Question for this entry: at which biaxial strain in the (0001) plane does the band gap of SnS2 (CdI2 type) come to 0.96 eV (within 0.02 eV)? I answer it with revPBE+D3(BJ) runs in CP2K. For this, I am restricted to runs at -3.6, -2.4, -1.2 and 0 %.

Starting at -2.4 %, I get 1.07 eV. Too high. With a single point I cannot tell the direction, so I tried 0 % as well and got 0.83 eV. The linear estimate from the last two runs is about -1.3 %. I used -1.2 %, the closest setting, and got 0.96 eV. Close enough to 0.96 eV. Search done.